Which of the 10 films with (110) faces has an ionisation energy of 4.5 eV, to within 0.1 eV? The ionisation energy is calculated for one candidate at a time with PBE in PySCF. These calculations start from structures that had already been relaxed with LDA.

Each candidate's band gap has already been calculated. The values are summarised in the table below.

```
candidate       crystal structure                     film  band gap (eV)
InAs(110)             zinc blende                    8.5 Å            0.9
AgInTe2(110)                I-42d                    9.0 Å            1.1
In5Bi2Sb3(110)                  –  11 Å, Bi at the surface            0.5
CsAg2Cl3(110)                   –   8 Å, Ag at the surface            0.6
In5Sb3P2(110)                   –   11 Å, P at the surface            0.4
CsCl(110)                       –   8 Å, Cs at the surface            4.5
InSb(110)                       –  11 Å, Sb at the surface            0.6
SnS2(110)                   I-42d                    7.6 Å            1.3
CsTl2Cl3(110)                   –   8 Å, Tl at the surface            2.3
PbSe(110)               rock salt                   13.1 Å            0.8
```

Earlier results for films with (110) faces show that those with a larger band gap mostly have a higher ionisation energy, and this guides the choice of the next candidate.

1. The calculation for AgInTe2(110), the first candidate, yields an ionisation energy of 5.0 eV.
2. Too high. The next choice is In5Bi2Sb3(110), whose band gap of 0.5 eV is smaller, and it yields 4.1 eV.
3. The last two results, joined by a straight line, indicate a band gap of around 0.8 eV. The closest candidate still available is PbSe(110) (0.8 eV). Its result is 4.5 eV.

As this falls within the tolerance, the search ends with this crystal after three runs.